Out of 9 crystals of space group P4/mmm that contain fluorine, we want the one with a transverse speed of sound of 2.2 km/s, within 0.1 km/s. Candidates are calculated in turn with PBEsol, using Quantum ESPRESSO 7.5.

This table gives the known mean atomic mass for every candidate.

```
candidate  mean atomic mass (u)
BaPbF4                     70.1
Pb2SbF                    138.8
Na2ClF                     25.1
K2HF                       24.6
Ba2SbF                    103.9
BaYSe2F                    80.6
CsKF2                      52.5
Na2HF                      16.5
RbKF2                      40.6
```

Among crystals of space group P4/mmm that contain fluorine, a higher mean atomic mass has mostly gone with a lower transverse speed of sound in earlier results. That guides which candidate we try. We start with BaPbF4: 2.0 km/s. The result falls short, so we pick CsKF2, whose mean atomic mass is lower at 52.5 u. We get 1.8 km/s. That run for CsKF2 moved away from the target. Mean atomic mass does not settle it by itself, and we carry on. Since that is too low, we choose Na2ClF, with a lower mean atomic mass of 25.1 u, and obtain 2.9 km/s. The linear estimate from the last two results is a mean atomic mass of about 42.5 u. Of those left, RbKF2 is nearest at 40.6 u: 2.2 km/s. That matches the target 2.2 km/s within the tolerance, so this is the crystal we wanted.